The volume per atom of Sr2NbBiO6 (I4/m) depends on the pressure. The aim is a value of 14.200 Å³, within 0.050 Å³. The runs use PBEsol in VASP. Calculations are available only at 0, 2.5, 5 and 7.5 GPa.

The search starts at 0 GPa. The result is 14.609 Å³. A result that is too high calls for a change of setting. The change is chosen because pressure lowers the volume per atom. 2.5 GPa is taken next. It yields 14.341 Å³. The value moved toward the target but did not reach it. A run further on, at 5 GPa, gives 14.096 Å³. The search ends without a match. The results for the adjacent settings 2.5 GPa and 5 GPa bracket the target of 14.200 Å³. Both miss the tolerance. The nearer result is 14.096 Å³, from 5 GPa. A straight line between them crosses the target at about 3.9 GPa.